We look for the share of As replaced by Sb that gives Al2Ga3As4P (Cm) a band gap of 1.113 eV, to within 0.050 eV. Each run is an HSE06@PBE calculation in GPAW. The structures were relaxed beforehand with PBE, a different method. We may pick from 0, 25, 50, 75 and 100 %. No other setting can be run.

Run one is at 100 %. It yields 0.698 eV. The first run used the setting at one end of the range. Its result was too low. Only settings on one side remain, so 50 % comes next. It gives 0.970 eV.

Next comes a linear estimate. The last two runs point to about 24 %. At 25 %, the closest setting, the result is 1.143 eV. The result matches 1.113 eV within the tolerance. We stop here.